Finding the pressure at which GeBi2Te4 (R-3m) reaches a target lattice parameter a

The question addressed here is which pressure brings the lattice parameter a of GeBi2Te4 (R-3m) to 4.2764 Å, to within 0.0090 Å, and it is answered by a series of r2SCAN+rVV10 calculations with the unnamed code. Only the settings 0, 2, 4 and 8 GPa are admissible in the runs, which means that the search proceeds over these values alone.

A first calculation at 0 GPa gives a value of 4.3332 Å.
As the current result is too high and pressure usually shortens the lattice parameters, the search continues on the side this indicates, with 4 GPa. That run gives 4.2357 Å.
A linear estimate based on the two latest runs puts the target near 2.3 GPa. Running at 2 GPa, the nearest available setting, we obtain 4.2816 Å.
The result therefore agrees with the target of 4.2764 Å within the tolerance, and no further runs are needed.